**Looking through nitrogen-doped crystals for the right substitution energy**

This example shows how to search 11 nitrogen-doped crystals for a substitution energy of 4.733 eV, to within 0.100 eV, by calculating the substitution energy of one candidate at a time with MACE-MPA-0+D3(BJ) in MACE 0.3.16. From earlier calculations we already know the change in volume per atom of each candidate:

| candidate | crystal structure | defect | change in volume (%) |
|---|---|---|---|
| Sn4SeS7 | Pm | N-doped, cell of 24 atoms | -1.97 |
| ZrHfTi2O8 | Cmm2 | N-doped, cell of 24 atoms | 1.48 |
| MgZnCdO3 | Cm | N-doped, cell of 24 atoms | 0.47 |
| Mo4TeSe5S2 | P3m1 | N-doped, cell of 36 atoms | -0.77 |
| SnS2 | P6_3mc | N-doped, cell of 24 atoms | -2.16 |
| LiBO2 | P2_1/c | N-doped, cell of 32 atoms | 2.63 |
| MgTiO3 | C2/m | N-doped, cell of 30 atoms | 0.79 |
| LiCuAg6O4 | I222 | N-doped, cell of 24 atoms | -0.29 |
| ZnIn4CdO8 | F-43m | N-doped, cell of 28 atoms | 0.61 |
| Na3SbO3 | I-43m | N-doped, cell of 28 atoms | 0.75 |
| SrBi2O6 | P-31m | N-doped, cell of 27 atoms | 0.10 |

Among nitrogen-doped crystals, a larger change in volume per atom has mostly gone with a higher substitution energy in earlier results, and this helps us decide what to try next.

We start with N-doped Mo4TeSe5S2, whose substitution energy comes out as 2.245 eV. Since the value is too low, we look for a larger change in volume per atom. N-doped LiBO2 has 2.63 %, and its result is 5.492 eV. A straight line through the last two results puts the target at a change in volume per atom of about 1.84 %. Of the crystals left, N-doped ZrHfTi2O8 comes nearest, with 1.48 %, and it gives 4.567 eV. It is worth pausing to see why we stop here. The guiding rule, together with what we have calculated, tells us that change in volume per atom ought to lie between 1.48 % and 2.63 %. When we check the remaining candidates, none of them does. The best result we obtained was for N-doped ZrHfTi2O8, at 4.567 eV, after three runs in all.